Calculations with PBEsol in VASP 6.6.1 are used to determine the share of Pt replaced by Sn at which the lattice parameter c of PtTe2 (CdI2 type) equals 5.708 Å, within 0.030 Å. It is assumed that runs are possible at 0, 25, 50, 75 and 100 % and at no other settings.

At 25 %, the calculation yields 5.278 Å. As the result lies too low and one run gives no direction, a second calculation is carried out at 0 %. It yields 5.133 Å.

If the last two points are joined by a straight line, the target is met at roughly 99 %. At 100 %, the nearest setting that can be used, the result is 5.713 Å. Since this lies within the tolerance, no further run is needed.

In the table that follows, the runs are reproduced in the sequence in which they were carried out.

| share replaced (%) | c (Å) |
|---|---|
| 25 | 5.278 |
| 0 | 5.133 |
| 100 | 5.713 |